The question is which biaxial strain in the (0001) plane brings the strain normal to the plane of TiCrSiN (R3m) to 1.353 %, within 0.100 %. It is answered with MACE-MPA-0 in MACE 0.3.16. The data set covers -2, -1, +1 and +2 % and no other settings.

First run: at +1 %, -0.728 %. The current value is too low. The next setting is -2 %, because a crystal that is stretched in a plane usually gets thinner across it. The result is 1.367 %. The target is met within the tolerance. The search ends after two runs. An interpolation between the runs gives exactly 1.353 % at about -1.98 %.